For Al3Ni2 (P-3m1), we look for the pressure that gives a lattice parameter a of 3.910 Å, accepting a deviation of 0.003 Å. The runs are done with SIESTA at the LDA level. Keep in mind that calculations are possible at 0, 2, 4 and 6 GPa and at no other settings.

At 0 GPa, the first calculation gives 3.959 Å. Known from physics: pressure usually shortens the lattice parameters. With the current value too high, the search moves to 2 GPa and obtains 3.941 Å. The last two runs, joined by a straight line, point to roughly 5.4 GPa. At 6 GPa, the nearest setting available, the result is 3.909 Å. This lies within the tolerance around the target of 3.910 Å, so the search ends after three runs.

The table that follows records each run in turn, in the order of execution.

| pressure (GPa) | a (Å) |
|---|---|
| 0 | 3.959 |
| 2 | 3.941 |
| 6 | 3.909 |